CeSi (Pnma): adjusting strain along [010] under uniaxial stress to reach a given density of states near the Fermi level

At what strain along [010] under uniaxial stress does the density of states near the Fermi level of CeSi (Pnma) reach 3.18 states/eV per atom, within 0.01 states/eV per atom? We answer this with PBEsol calculations in VASP. The settings open to us are limited to -1.6, -0.8, 0, +0.8 and +1.6 %.

The run at +0.8 % comes out at 3.22 states/eV per atom.

The value lies above the target, so a second point at +1.6 % was calculated to fix the direction. It gives 3.25 states/eV per atom.

Drawing a straight line through the last two results suggests about −0.27 %. The nearest setting we can use is 0 %, giving 3.18 states/eV per atom.

That is within the tolerance of the target, so the search stops here.